**Target Debye temperature within a set of crystals that contain phosphorus**

Among 12 crystals that contain phosphorus, one is sought whose Debye temperature equals 287.44 K to within 7.00 K. Calculations with PBE in VASP 6.6.1 are made for a single candidate at a time. For each candidate, the mean atomic mass is available in advance, as follows.

| candidate | structure | mean atomic mass (u) |
|---|---|---|
| Al6Sb2As3P | P3m1 | 55.10 |
| Ga5As4P | R3m | 67.93 |
| Ca3PF3 | Pm-3m | 29.74 |
| AlGaPN | R3m | 35.42 |
| AlGaInP3 | Imm2 | 50.74 |
| CaCdPCl | Pmm2 | 54.73 |
| Al4SbAs2P | P3m1 | 51.31 |
| GaInSbP | Pmm2 | 84.32 |
| Al7As5P2 | R3m | 44.67 |
| Al4As3P | Pmm2 | 45.46 |
| Al2Ga2Sb2AsP | Pm | 67.85 |
| AlGa2P3 | I-4m2 | 43.23 |

For crystals that contain phosphorus, previous results indicate that the Debye temperature is mostly lower where the mean atomic mass is higher, and the search makes use of this. Al4As3P is taken first, and its Debye temperature is 413.65 K. Since the result is above the target, Ga5As4P is chosen next for its higher mean atomic mass of 67.93 u. Its result is 341.46 K. With the value above the target, a candidate with a higher mean atomic mass is needed, and GaInSbP (84.32 u) gives 261.37 K. The search ends without a match. Judging by the results so far and the rule used to guide the search, the sought crystal should have a mean atomic mass between 67.93 u and 84.32 u, yet none of the untried candidates falls within that range. The closest result was that of GaInSbP, at 261.37 K.